**Search among crystals of space group P-43m that contain germanium for a given longitudinal speed of sound**

Among 12 crystals of space group P-43m that contain germanium, one is sought whose longitudinal speed of sound lies within 0.07 km/s of 7.87 km/s. Each candidate is calculated in turn with PBEsol in the unnamed code. Known mean atomic mass of the candidates:

| candidate | mean atomic mass (u) |
|---|---|
| Hf4PdPt3Ge4 | 141.34 |
| Sc4Au4GeSn3 | 116.37 |
| SiGe7 | 67.06 |
| Ti4Pt4SiGe3 | 101.48 |
| Ti4Pt4Si3Ge | 94.06 |
| Sc4Au4Ge3Sn | 108.69 |
| Ti4Pd3PtGe4 | 83.03 |
| Si7Ge | 33.65 |
| Ti4NiPt3Ge4 | 93.83 |
| Ge3Sn5 | 101.43 |
| Ti4PdPt3Ge4 | 97.80 |
| Zr3TiNi4Ge4 | 70.57 |

Among crystals of space group P-43m that contain germanium, earlier calculations indicate that a higher mean atomic mass usually goes with a lower longitudinal speed of sound, and the search is guided accordingly.

1. Zr3TiNi4Ge4 is calculated first, giving a longitudinal speed of sound of 6.06 km/s.
2. This is too low, so a crystal with a lower mean atomic mass is taken next: Si7Ge, with 33.65 u. It gives 7.89 km/s.

This is the crystal that was sought, and the search ends.